For 12 crystals of three elements I look for an effective hole mass of 0.73 mₑ, allowing 0.05 mₑ. The effective hole mass is calculated in GPAW 26.7.0 with PBEsol, one candidate after another.

The band gap of each candidate is known from earlier calculations and is listed below.

```
candidate     structure  band gap (eV)
Sr2PCl             R-3m          1.338
AlBO3              R-3c          5.789
HfPtGe     half-Heusler          1.138
FeSeS              P2/m          0.436
Ca3Mg5C16          Fmmm          1.686
AlInSe2          Pmn2_1          0.910
Na4GeO3              Cc          1.911
CdHgS2           Pca2_1          0.301
Cd4SeS3              Pm          0.848
Cd3Te2S           I-4m2          0.522
CsNa2P          Heusler          0.926
B2SbAs              R3m          0.608
```

The choice is guided by a trend seen earlier for crystals of three elements. Where the band gap is larger, the effective hole mass is mostly larger as well.

1. A first calculation, for Na4GeO3, gives an effective hole mass of 1.80 mₑ.
2. That is too high, so I turn to a crystal with a smaller band gap: CdHgS2, whose band gap is 0.301 eV. It gives 0.13 mₑ.
3. The result stays under the target, so the next candidate should have a larger band gap. For Ca3Mg5C16, with 1.686 eV, I get 1.36 mₑ.
4. A linear estimate from the last two results places the target near a band gap of 0.977 eV. The closest remaining candidate is CsNa2P (0.926 eV). It gives 0.28 mₑ.
5. On a straight line through the last two results the target lies at a band gap of about 1.243 eV, so I go to Sr2PCl, which comes nearest among the rest at 1.338 eV. It yields 0.71 mₑ.

This crystal fits 0.73 mₑ, and it ends the search after five runs.